Problem: determine the share of Se replaced by S that gives GaCuSe2 (I-42d) a lattice parameter c of 10.7363 Å ± 0.0300 Å. Method: HSE06, as run in the unnamed code. The setting can take only the values 0, 25, 50, 75 and 100 %, and each run uses one of these.

We begin at 25 %, which yields 10.9604 Å. With the value above the target and no trend yet known, the next run is at 0 %. It yields 11.1095 Å. The step was in the wrong direction. We go to the other side, to 75 %, and obtain 10.6730 Å. The target is bracketed by the runs at 25 % and 75 %. At 50 %, in between, the result is 10.8071 Å. The search ends without a match. Between the neighbouring settings 50 % and 75 % the result passes the target of 10.7363 Å, yet both results lie outside the tolerance. 75 % comes closest, at 10.6730 Å. Linear interpolation puts the target at about 63 %.